We sought, among 10 crystals that contain calcium, a crystal with a volume per atom of 15.1 Å³, within 0.9 Å³. The volume per atom was calculated for one candidate at a time with MACE-MPA-0 in MACE. The mean atomic mass of each candidate is already known and is listed below.

```
candidate                   mean atomic mass (u)
Sr3CaZn2N4 (Amm2)                             49
Ca6Sb2AsN (Fm-3m)                             57
Ba2CaZr3O9 (Cmmm)                             49
Ca2LaTaO6 (C2/m)                              50
Ca4Bi2S (I4/mmm)                              87
Ba2Ca2BiSbS (I4mm)                           103
CaLa2CrO6 (R-3)                               47
SrCaGaSbO6 (I-4)                              42
CsCaBr3 (cubic perovskite)                    83
CaNiAuP2 (I-4m2)                              72
```

For crystals that contain calcium, earlier calculations indicate that the volume per atom is mostly larger where the mean atomic mass is higher. This relation informed the order in which candidates were examined.

Starting with Ca4Bi2S, the calculated volume per atom is 32.4 Å³. As the result exceeds the target, we turned to Ca2LaTaO6, whose mean atomic mass is lower (50 u). The calculated value is 14.6 Å³. This crystal meets the requirement, and no further candidates were examined.